Which of 13 crystals of the CsCl type has a maximum zone-centre phonon frequency without LO shift of 96.34 cm⁻¹, to within 9.00 cm⁻¹? We calculate the maximum zone-centre phonon frequency without LO shift for one candidate at a time, using PBEsol in VASP.

Before we begin, it helps to look at the bulk modulus of each candidate, known from earlier calculations.

| candidate | bulk modulus (GPa) |
|---|---|
| CsBr | 16 |
| GdCd | 58 |
| AlNi | 173 |
| KI | 15 |
| ZrCu | 129 |
| MnZn | 135 |
| MgTi | 76 |
| GaRh | 212 |
| KBr | 18 |
| RbCl | 20 |
| TaMo | 249 |
| GaCo | 202 |
| TiBe | 131 |

Among crystals of the CsCl type, a higher bulk modulus has mostly gone with a higher maximum zone-centre phonon frequency without LO shift in earlier results, and this helps us decide what to try next.

1. First, KI: the calculation gives 75.32 cm⁻¹.
2. That is too low, so we pick a crystal with a higher bulk modulus: RbCl, whose bulk modulus is 20 GPa. It gives 101.99 cm⁻¹.

This lies within the tolerance, so we have found our crystal after two runs.